Choosing the strain along [001] under uniaxial stress for a set volume per atom in ScAl2InN4 (I-4)

At which strain along [001] under uniaxial stress does the volume per atom of ScAl2InN4 (I-4) reach 12.375 Å³, within 0.007 Å³? Calculations with PBEsol in the unnamed code answer this. The available settings are limited to -2.4, -1.2, 0, +1.2 and +2.4 %.

The search starts at 0 %. The result is 12.443 Å³. So far the value is too high. It is known that stretching a crystal usually gives it more volume. This points to −1.2 % as the next setting. The result is 12.409 Å³. A linear estimate from the last two runs puts the target at about −2.4 %. The closest setting on offer is −2.4 %. It gives 12.376 Å³. This lies within the tolerance. The search ends after three runs.